**Picking one of the crystals that contain vanadium by its maximum zone-centre phonon frequency without LO shift**

Among 8 crystals that contain vanadium, which one reaches a maximum zone-centre phonon frequency without LO shift of 635.9 cm⁻¹, within 20.0 cm⁻¹? We calculate the maximum zone-centre phonon frequency without LO shift with PET-OMat-S in UPET 0.3.1, candidate by candidate.

For each candidate, the mean atomic mass is already known:

```
candidate  structure  mean atomic mass (u)
Hf3VO8          Cmmm                 59.53
HfV3O8          Cmmm                 38.28
Nb2VSi5Ge       I4mm                 49.98
Nb3V3Mn2         R3m                 67.68
VMn4Cr2W        R-3m                 69.82
VSnN2F2           Pm                 39.28
HfTiV2O8        Cmm2                 38.02
VSn3O8            P2                 44.59
```

Earlier results for crystals that contain vanadium show a trend. Those with a higher mean atomic mass mostly have a lower maximum zone-centre phonon frequency without LO shift. We use this to guide the choice.

We start with HfTiV2O8. The result is 767.4 cm⁻¹.

The result is too high. VSn3O8 has a higher mean atomic mass, namely 44.59 u. It comes out at 697.4 cm⁻¹.

The linear estimate from the last two results is a mean atomic mass of about 50.36 u. Among the remaining candidates, Nb2VSi5Ge is nearest, with 49.98 u. The result is 332.5 cm⁻¹.

The search ends here without a match. From the results so far and the rule that guided the search, the wanted crystal should have a mean atomic mass between 44.59 u and 49.98 u. None of the untried candidates has a mean atomic mass in that range. The closest result was that of VSn3O8, at 697.4 cm⁻¹.